Using VASP 6.6.1 with PBEsol, a series of runs for Ba3SnO (Pm-3m) was made to locate the strain along [001] under uniaxial stress that gives a volume per atom of 30.78 Å³ to within 0.05 Å³. Only the settings -3, -1.5, 0, +1.5 and +3 % were accessible in the calculations.

The search begins at 0 %, where the result is 31.29 Å³. Given that stretching a crystal usually gives it more volume, and that the value so far is too high, the next setting is -1.5 %. It gives 31.05 Å³. A straight line through the last two runs reaches the target at about -3.2 %. The nearest available setting is -3 %, which gives 30.81 Å³. Since this is within the tolerance, no further runs are needed, and the search is complete after three runs.